This search covers 10 crystals that contain carbon. The goal is a maximum zone-centre phonon frequency without LO shift of 651.6 cm⁻¹, within 5.0 cm⁻¹. Candidates are calculated one at a time with PET-MAD-S 1.6 in UPET 0.3.1.

The mean nearest-neighbour distance of each candidate was calculated earlier. The next table gives these values.

| candidate | structure | mean nearest-neighbour distance (Å) |
|---|---|---|
| Nb4As3C | P3m1 | 2.5053 |
| TiWC | R3m | 2.1030 |
| Si4Ge5Sn2C | Cm | 2.3105 |
| Hf2TaC3 | I4/mmm | 2.2621 |
| Nb2W2CN3 | P3m1 | 2.1753 |
| ZrSi2C3 | P3m1 | 1.9307 |
| Zn2C | P4_2/mnm | 2.0328 |
| Zr2SeC | R-3m | 2.4539 |
| TiNbC | R3m | 2.1338 |
| Ta5Ge3PbC3 | P3m1 | 2.2733 |

We know something about crystals that contain carbon from earlier results. When their mean nearest-neighbour distance rises, their maximum zone-centre phonon frequency without LO shift mostly falls. So a candidate with a larger mean nearest-neighbour distance likely has a lower maximum zone-centre phonon frequency without LO shift.

We begin with Si4Ge5Sn2C, which gives 565.5 cm⁻¹.

The result is below the target. The next candidate should have a smaller mean nearest-neighbour distance. We take TiNbC, whose mean nearest-neighbour distance is 2.1338 Å. It gives 650.8 cm⁻¹.

The search ends with TiNbC. Its value of 650.8 cm⁻¹ meets the target of 651.6 cm⁻¹. It took two runs.